Crystals of space group P6_3/mmc with a prescribed maximum zone-centre phonon frequency without LO shift

Calculations with optB88-vdW in CP2K 2026.2, done one candidate at a time, are used to find which of 12 crystals of space group P6_3/mmc has a maximum zone-centre phonon frequency without LO shift of 815 cm⁻¹ within 30 cm⁻¹. Each candidate's mean nearest-neighbour distance, taken from earlier calculations, is shown in the following table.

| candidate | mean nearest-neighbour distance (Å) |
|---|---|
| BN | 1.451 |
| LiTaTe2 | 2.854 |
| AlCuO2 | 1.905 |
| Li3Sb | 2.714 |
| K3Sb | 3.523 |
| InSe | 2.697 |
| ReTe2 | 2.740 |
| TaS2 | 2.480 |
| Rb3Sb | 3.694 |
| GaP | 2.272 |
| WSe2 | 2.557 |
| Ge | 2.501 |

In earlier results for crystals of space group P6_3/mmc, crystals whose mean nearest-neighbour distance is larger mostly had a lower maximum zone-centre phonon frequency without LO shift. The search follows this rule within the family.

1. A first calculation, for GaP, yields 430 cm⁻¹.
2. The value is below the target. A candidate with a smaller mean nearest-neighbour distance, BN at 1.451 Å, gives 1353 cm⁻¹.
3. Linear estimate: a mean nearest-neighbour distance near 1.930 Å. The closest remaining candidate is AlCuO2, at 1.905 Å, with a result of 825 cm⁻¹.

The search ends here, since this crystal meets the target of 815 cm⁻¹.